### Finding the pressure that gives Sc12MnCoTe4 (P-62m) the wanted lattice parameter c

We looked for the pressure at which the lattice parameter c of Sc12MnCoTe4 (P-62m) comes to 7.42 Å, give or take 0.01 Å. All runs were done with PBEsol in VASP 6.6.1. Runs exist for 0, 2, 4, 6 and 8 GPa and for no other settings.

We start at 8 GPa, which gives 7.24 Å.

The value so far is too low. Since pressure usually shortens the lattice parameters, the next setting to try is 4 GPa, which gives 7.35 Å.

The last two points, joined by a straight line, hit the target at about 1.5 GPa. At 2 GPa, the nearest setting on offer, the result is 7.42 Å.

This is close enough to the target of 7.42 Å, and the search ends after three runs.